Search among crystals that contain gallium for a target band gap

To find which of 11 crystals that contain gallium reaches a band gap of 1.782 eV within 0.100 eV, we ran EV93 calculations in VASP 6.6.1, one candidate at a time. The structures used here had been relaxed beforehand with r2SCAN.

The candidates and their already known mean atomic masses were as follows.

| candidate | structure | mean atomic mass (u) |
|---|---|---|
| Ga7Sb2As5 | R3m | 79 |
| Ga2O3 | R3m | 37 |
| Mg2GaIn3O8 | R-3m | 42 |
| Mg2Al3GaO8 | Cm | 23 |
| Sc3GaN4 | R-3m | 33 |
| GaAl3N4 | R-3m | 26 |
| LiGaS2 | I-42d | 35 |
| GaN | zinc blende | 42 |
| GaN | rock salt | 42 |
| Ga2O3 | R-3c | 37 |
| Ga2O3 | C2/m | 37 |

We used a trend from earlier results for crystals that contain gallium: those with a higher mean atomic mass mostly have a smaller band gap.

A first calculation for Sc3GaN4 gave 0.708 eV. The value was below the target. We moved to a lower mean atomic mass and took Mg2Al3GaO8 (23 u), which gave 4.509 eV. Joining the last two results by a straight line gave a mean atomic mass of about 30 u. We took GaAl3N4, the nearest remaining candidate at 26 u, and got 3.488 eV. Between 26 u and 33 u was where the mean atomic mass of the wanted crystal should have been, according to the search rule and the results collected. When the search ended, no candidate left untried had a mean atomic mass in that range. The result nearest to it came from Sc3GaN4, at 0.708 eV.